The volume per atom of Ge3N4 (P6_3/m) is to be brought to 12.26 Å³, within 0.03 Å³, by a suitable choice of biaxial strain in the (0001) plane. The calculations use PBEsol in GPAW. Runs are possible at -1.5, -0.75, 0, +0.75 and +1.5 %, and not at any setting in between.

At +0.75 %, the first run yields 12.70 Å³. It is known that stretching a crystal usually gives it more volume. As the value obtained so far is too high, the search moves to 0 %, and the result there is 12.55 Å³. Drawing a straight line through the two latest points puts the target at roughly -1.45 %. At -1.5 %, the nearest available setting, the result is 12.28 Å³. The target, 12.26 Å³, is reached within the tolerance, so the search ends.

The table below lists every run described above, in the order in which it was made.

\begin{tabular}{lr}
\hline
strain (\%) & volume per atom (Å³) \\
\hline
0.75 & 12.70 \\
0 & 12.55 \\
-1.5 & 12.28 \\
\hline
\end{tabular}